At which biaxial strain in the (001) plane does the minimum direct gap of MgZnAl4O8 (F-43m) reach 4.22 eV, within 0.01 eV? To answer this, calculations with PBE in Quantum ESPRESSO are run at several settings. Runs can be made at 0, +0.75, +1.5 and +2.25 %, but not at values in between or beyond these.

A first calculation at 0 % returns 4.33 eV. The first run already used a setting at one end of the available range, and its value came out too high. Only settings on one side of it are therefore left to try, so the search moves on to +0.75 %, which gives 4.26 eV.

The linear estimate based on the two most recent runs is about +1.18 %. Since +1.5 % is the nearest setting available, we calculate there and find 4.19 eV. The search ends without a suitable setting. The results for the neighbouring settings +0.75 % and +1.5 % lie on either side of the target of 4.22 eV, but neither falls within the tolerance. The closer of the two is +1.5 %, with 4.19 eV, and a straight line between the two results would reach the target at about +1.18 %.